Goal: among 8 films with (110) faces, find one whose ionisation energy is 4.051 eV, allowing 0.080 eV either way. We run HSE06@PBE in GPAW 26.7.0 for one candidate at a time. These calculations start from structures that had already been relaxed with PBEsol.

From previous calculations, we already know the band gap of every candidate. They are listed below.

```json
[
  {"candidate": "AlP(110)", "crystal structure": "zinc blende", "film": "11.6 Å", "band gap (eV)": 1.9},
  {"candidate": "Hg5Te3S2(110)", "crystal structure": "–", "film": "12 Å, S at the surface", "band gap (eV)": 0.5},
  {"candidate": "KF(110)", "crystal structure": "rock salt", "film": "3.8 Å", "band gap (eV)": 6.8},
  {"candidate": "InAlSb2(110)", "crystal structure": "I-42d", "film": "9.0 Å", "band gap (eV)": 1.3},
  {"candidate": "BAs(110)", "crystal structure": "zinc blende", "film": "16.9 Å", "band gap (eV)": 1.0},
  {"candidate": "ZnS(110)", "crystal structure": "zinc blende", "film": "13.3 Å", "band gap (eV)": 3.6},
  {"candidate": "ZrPtGe(110)", "crystal structure": "half-Heusler", "film": "10.8 Å", "band gap (eV)": 0.3},
  {"candidate": "Cs2PtH6(110)", "crystal structure": "Fm-3m", "film": "12.5 Å", "band gap (eV)": 4.7}
]
```

To choose among the candidates, we lean on earlier results for films with (110) faces. In those, a larger band gap mostly came with a higher ionisation energy.

1. The first candidate, Cs2PtH6(110), gives 5.909 eV.
2. To bring the value down, we choose a crystal with a smaller band gap, namely BAs(110) (1.0 eV). The result is 5.402 eV.
3. Too high, so the next candidate should have a smaller band gap. We take ZrPtGe(110) (0.3 eV) and get 4.063 eV.

This crystal meets the target of 4.051 eV within the tolerance, and the search ends.